# The strain along [110] under uniaxial stress that gives InTe (rock salt) a chosen volume per atom

For InTe (rock salt), the volume per atom depends on strain along [110] under uniaxial stress. The aim is a value of 28.73 Å³, within 0.02 Å³. The calculations are done with LDA in SIESTA. The settings at which a calculation may be performed are restricted to -2, -1, 0, +1 and +2 %.

At 0 %, the first run yields 28.77 Å³. So far the result was too high. It is known that stretching a crystal usually gives it more volume. That pointed to -1 % as the next setting. The run gave 28.67 Å³. The search ends without a match. -1 % and 0 % are neighbouring settings. Their results bracket 28.73 Å³. Both miss the tolerance. 0 % comes closest, with 28.77 Å³. Linear interpolation puts the target at about -0.4 %.